# How to screen crystals that contain tellurium for a target minimum direct gap

In this example, the question is which of 10 crystals that contain tellurium has a minimum direct gap of 0.774 eV, within 0.040 eV. We calculate the minimum direct gap for one candidate at a time, using rVV10 in Quantum ESPRESSO. As a starting point, the known mean atomic mass of every candidate is listed in the table below.

| candidate | mean atomic mass (u) |
|---|---|
| SnBiSbTe4 (R3m) | 137.1 |
| WTeSe (P6_3mc) | 130.1 |
| SrCaTe2 (P4/mmm) | 95.7 |
| GeBi2Sb2Te7 (P-3m1) | 135.6 |
| GaAsP2Te6 (R3) | 97.2 |
| Te2C (rutile) | 89.1 |
| Pb4TeSeS2 (Pm) | 137.4 |
| GeTe (Pnma) | 100.1 |
| Ge3SnTe2Se2 (Pm) | 93.7 |
| MoTeS (R3m) | 85.2 |

What do earlier results for crystals that contain tellurium tell us? Mostly, a higher mean atomic mass goes together with a smaller minimum direct gap, and we will let this guide the choice. To start, we calculate MoTeS and obtain 1.308 eV. The value lies above the target. A crystal with a higher mean atomic mass is therefore next: WTeSe, whose mean atomic mass is 130.1 u. It gives 1.196 eV. That is too high, so next is a crystal with a higher mean atomic mass: SnBiSbTe4, at 137.1 u. It gives 0.198 eV. Next, we draw a straight line through the last two results. It meets the target near a mean atomic mass of 133.1 u, so we take GeBi2Sb2Te7, the closest remaining candidate at 135.6 u, and get 0.265 eV. After four runs, it is time to take stock. The rule behind the search, together with the results we have, places the wanted mean atomic mass between 130.1 u and 135.6 u. No candidate that is still untried lies in that range. Of everything computed, WTeSe came nearest, at 1.196 eV.